Reaching a chosen shortest interatomic distance in SnO (P4/nmm) by adjusting the biaxial strain in the plane normal to [001]

At which biaxial strain in the plane normal to [001] does SnO (P4/nmm) attain a shortest interatomic distance of 2.224 Å, within 0.001 Å? PBE+D3(BJ) calculations in the unnamed plane-wave code address this. Runs are available at -3, -2.4, -1.8, -0.6 and 0 % and at no intermediate values.

At 0 %, the initial calculation yields 2.241 Å.

At this stage the result is too high. It is known that stretching a crystal usually moves its atoms apart. The search therefore moves to -0.6 %, which yields 2.235 Å.

The linear estimate from the last two runs is about -1.70 %. At -1.8 %, nearest to it, the result is 2.224 Å.

Since this matches the target of 2.224 Å within the tolerance, no further runs are needed.

All runs described above are listed below in the order in which they were performed.

```
strain (%)  shortest distance (Å)
0                           2.241
-0.6                        2.235
-1.8                        2.224
```